Among 10 films with (110) faces that contain selenium, the task is to identify a crystal whose ionisation energy equals 6.204 eV within 0.070 eV. Each candidate in turn is calculated with r2SCAN in VASP.

Earlier calculations provide the mean nearest-neighbour distance of each candidate, and the table below summarises them.

| candidate | crystal structure | film | mean nearest-neighbour distance (Å) |
|---|---|---|---|
| BeSe(110) | zinc blende | 14.6 Å | 2.205 |
| GaAgSe2(110) | I-42d | 6.3 Å | 2.413 |
| GeSnSe2(110) | Cmc2_1 | 8.3 Å | 2.604 |
| Cd2SeS(110) | – | 9 Å, S at the surface | 2.537 |
| SnSe(110) | rock salt | 12.6 Å | 2.776 |
| BaSe(110) | rock salt | 6.9 Å | 3.253 |
| Cd3TeSe2(110) | Cmc2_1 | 8.7 Å | 2.631 |
| Cd2TeSe(110) | – | 9 Å, Te at the surface | 2.657 |
| SnSeS(110) | Imma | 10.6 Å | 2.571 |
| MgZnSe2(110) | I-42d | 4.1 Å | 2.402 |

Earlier results for films with (110) faces that contain selenium indicate that a larger mean nearest-neighbour distance mostly goes together with a lower ionisation energy. The choice of candidates was based on this.

For Cd3TeSe2(110), the first candidate, the ionisation energy is 5.921 eV. The value falls short of the target, and the search therefore moves to a smaller mean nearest-neighbour distance. For Cd2SeS(110), with a mean nearest-neighbour distance of 2.537 Å, the result is 6.141 eV. This crystal therefore meets the target of 6.204 eV, and no further candidates need to be examined.